GeC (P6_3mc): maximum zone-centre phonon frequency without LO shift against strain along [0001] under uniaxial stress

This search varies the strain along [0001] under uniaxial stress for GeC (P6_3mc). The target is a maximum zone-centre phonon frequency without LO shift of 769.1 cm⁻¹, give or take 3.0 cm⁻¹. The calculations use PBEsol in Quantum ESPRESSO. We can run at -4.5, -3, -1.5 and 0 %. No other settings are possible.

First run: at −1.5 %, the value is 791.9 cm⁻¹. Too high so far. To find the direction, we try −3 %. The result is 812.0 cm⁻¹.

By a linear estimate, the target lies at about +0.2 %. The next run is at 0 %, the nearest available setting. It yields 770.8 cm⁻¹. The tolerance is met, so the search ends. It took three runs in total.